Finding the pressure at which CF4 (C2/c) has a desired band gap

This study addressed the pressure required for a band gap of 11.049 eV in CF4 (C2/c), within 0.050 eV. The band gap was calculated with r2SCAN+rVV10 using VASP. Structural relaxation had been performed beforehand with HSE06+D3. Only the settings 0, 2, 4, 6 and 8 GPa were available for the calculations.

The search began at 0 GPa, which gave 10.222 eV.
Since the opening run at an outermost setting fell short of the target, the search continued on the one remaining side, with 2 GPa, which yielded 10.603 eV.
Drawing a straight line through the last two points gave an estimate of about 4.3 GPa. The nearest available setting was 4 GPa, which gave 10.839 eV.
A straight line through the last two runs reached the target at about 5.8 GPa. The nearest available setting, 6 GPa, gave 11.026 eV.
The target of 11.049 eV was thus met within the tolerance, and no further runs were made.